# Bulk modulus among crystals that contain tin

We look for a bulk modulus of 159 GPa, within 2 GPa, among 8 crystals that contain tin. Each candidate gets its own HISS calculation in the unnamed plane-wave code.

The table lists the mean nearest-neighbour distance of each candidate from earlier calculations.

```
candidate          mean nearest-neighbour distance (Å)
V6GeSn (Pm-3)                                    2.426
HfSnO4 (Cmmm)                                    2.054
SiGeSn2O8 (I-4m2)                                1.736
HfVSn2O8 (Immm)                                  1.976
Zn2SiSnO6 (R3)                                   1.849
VSnO4 (Cmmm)                                     1.926
V6SnSb (Pm-3)                                    2.499
NiCuPd4Sn2 (Pmmm)                                2.691
```

We rely on a trend seen in crystals that contain tin. There, the bulk modulus is mostly lower when the mean nearest-neighbour distance is larger. The trend applies only to crystals that contain tin. First comes V6GeSn. The calculated bulk modulus is 207 GPa. Above target. We move to a larger mean nearest-neighbour distance and calculate NiCuPd4Sn2, at 2.691 Å. This gives 158 GPa. The result matches the target within the tolerance. The search ends with this crystal after two runs.